Which strain along [11-20] under uniaxial stress gives RuMo (WC type) the density I want

I wanted the strain along [11-20] under uniaxial stress at which RuMo (WC type) has a density of 10.948 g/cm³, to within 0.007 g/cm³. To find it, I ran MACE-MPA-0 in MACE. The only settings available for runs are -2, -1, 0, +1 and +2 %.

I began with 0 % and got 10.986 g/cm³.

The result so far is too high. Since stretching a crystal usually lowers its density, I moved to +2 %, which gives 10.919 g/cm³.

From a linear estimate over the last two runs, the target should be near +1.1 %. The nearest setting I can use is +1 %: 10.951 g/cm³.

That is within the tolerance, so the search ends here.